In this example we have 14 cadmium-doped crystals and want to find one whose substitution energy is 9.7 eV, within 0.3 eV. The substitution energy is calculated for one candidate at a time, using MACE-MPA-0 in MACE 0.3.16. Earlier calculations have already provided the distance to the site's neighbours for every candidate, as shown in the table below.

| candidate | crystal structure | defect | mean distance to neighbours (Å) |
|---|---|---|---|
| SrLiSbS3 | P2_1/c | Cd-doped, cell of 24 atoms | 2.6700 |
| Pt | fcc | Cd-doped, cell of 27 atoms | 2.8160 |
| Th3In5 | Cmcm | Cd-doped, cell of 32 atoms | 3.2744 |
| SiO2 | P3_221 | Cd-doped, cell of 54 atoms | 2.0980 |
| AlGa2N3 | Immm | Cd-doped, cell of 30 atoms | 2.2968 |
| AlGaO3 | R3c | Cd-doped, cell of 40 atoms | 2.2441 |
| Zr3Nb2Ga3 | P6_3/mcm | Cd-doped, cell of 32 atoms | 2.9630 |
| BaLaGaO4 | P2_12_12_1 | Cd-doped, cell of 28 atoms | 2.2094 |
| Si | diamond | Cd-doped, cell of 54 atoms | 2.5200 |
| Cu2GeS3 | Imm2 | Cd-doped, cell of 30 atoms | 2.5385 |
| GaIn3P4 | Amm2 | Cd-doped, cell of 32 atoms | 2.5702 |
| Al2Ga3Sb5 | R3m | Cd-doped, cell of 30 atoms | 2.8290 |
| ZnCu2GeTe4 | I-42m | Cd-doped, cell of 32 atoms | 2.8319 |
| La2O3 | P-3m1 | Cd-doped, cell of 45 atoms | 2.7037 |

Earlier results for cadmium-doped crystals show that those with a larger distance to the site's neighbours mostly have a lower substitution energy, and we can use this to guide our choice.

Our first choice is Cd-doped AlGa2N3. Its substitution energy turns out to be 2.0 eV. Since the result is too low, the next candidate should have a smaller distance to the site's neighbours. Cd-doped SiO2, at 2.0980 Å, gives 9.6 eV. Since this result falls within the tolerance, we have found the crystal that matches 9.7 eV, after two runs.